# Searching crystals that contain molybdenum for a target density

Aim of this experiment: find, among 11 crystals that contain molybdenum, one with a density of 11.2 g/cm³ (tolerance 0.2 g/cm³). Method: PBEsol in VASP 6.6.1, one candidate after the other.

The following table gives the known mean atomic mass of the candidates.

```
candidate	structure	mean atomic mass (u)
MoGe2	I4/mmm	80
VMo3N4	P2/m	49
HfMoB4	Pmmm	53
W2MoGe6	C222	100
Al2Mo3	P4/mbm	68
NbWMo2	P2/m	117
Co4Mo4SiGe3	P-43m	72
In6MoO12	R-3	51
Hf2Mo2CN	Cmmm	96
VMo2S4	C2/m	53
RuMoN2	R-3m	56
```

Previous results for crystals that contain molybdenum suggest a rule we can use here: a higher mean atomic mass mostly comes with a higher density. We pick candidates accordingly.

1. The first calculation, for Al2Mo3, gives 7.6 g/cm³.
2. We are below the target and go to a higher mean atomic mass: the calculation for NbWMo2, with a mean atomic mass of 117 u, yields 12.2 g/cm³.
3. The last two results, on a straight line, point to a mean atomic mass of roughly 106 u. Among those left, W2MoGe6 is closest (100 u). Result: 11.1 g/cm³.

The search is complete: this is the crystal we were after, found after three runs.